### The lattice parameter a of La2AlRuO6 (P4/mmm) as a function of pressure: work so far

We want to find the pressure at which the lattice parameter a of La2AlRuO6 (P4/mmm) comes to 3.8625 Å, to within 0.0020 Å, using PET-OMat-S calculations in UPET. The available settings are 0, 2.5, 5 and 7.5 GPa, and any answer must come from this list.

The first run, at 2.5 GPa, gives 3.8783 Å. Our current value was too high. Physics helps here: pressure usually shortens the lattice parameters. That fixes the side of the next setting, 7.5 GPa, and the run there gave 3.8479 Å. A linear estimate from the two most recent runs gives about 5.1 GPa. The nearest available setting is 5 GPa, which yields 3.8626 Å. That result falls inside the tolerance, and the search ends after three runs.